To find the strain along [110] under uniaxial stress at which ZnCd2N2 (I4/mmm) attains a volume per atom of 14.430 Å³, within 0.005 Å³, we performed a series of PBEsol calculations with VASP 6.6.1. Since runs are possible only at -1.5, -0.75, 0, +0.75 and +1.5 %, the answer is restricted to these values.

The search started from 0 %, which gives a value of 14.472 Å³. It is known that stretching a crystal usually gives it more volume. As the current result was too high, this pointed to -1.5 % as the next setting, and the run there gave 14.428 Å³.

The result is thus within the tolerance, and the search concluded after two runs in total. If one interpolates between the runs, the target of exactly 14.430 Å³ is reached near -1.432 %.